To find, among 10 films with (110) faces that contain tantalum, the one with a work function of 4.742 eV, within 0.050 eV, I calculated the candidates one by one using PBE in VASP.

Earlier calculations give the mean nearest-neighbour distance for every candidate, and I have collected these in the following table.

| candidate | crystal structure | film | mean nearest-neighbour distance (Å) |
|---|---|---|---|
| TaSi2(110) | I4/mmm | 9.3 Å | 2.66 |
| TaP(110) | I4_1md | 7.1 Å | 2.46 |
| TiTa(110) | CsCl type | 4.6 Å | 2.61 |
| Ta2W3(110) | – | 11 Å, Ta at the surface | 2.75 |
| TaNi2(110) | I4/mmm | 6.7 Å | 2.52 |
| Ta2W(110) | P4/mmm | 4.6 Å | 2.66 |
| Ta(110) | bcc | 11.7 Å | 2.81 |
| TiTaRu2(110) | Heusler | 6.6 Å | 2.65 |
| TaVC2(110) | P4/mmm | 4.4 Å | 2.07 |
| ZrTaC2(110) | P4/mmm | 9.2 Å | 2.22 |

Since earlier results for films with (110) faces that contain tantalum show that a larger mean nearest-neighbour distance mostly comes with a larger work function, I let this guide the choice.

My first choice was TaSi2(110), and its work function turned out to be 4.080 eV. The value fell short, so I went on to Ta(110), whose mean nearest-neighbour distance of 2.81 Å is larger. It came out at 4.737 eV. That matches 4.742 eV, so this crystal is the one the search was after.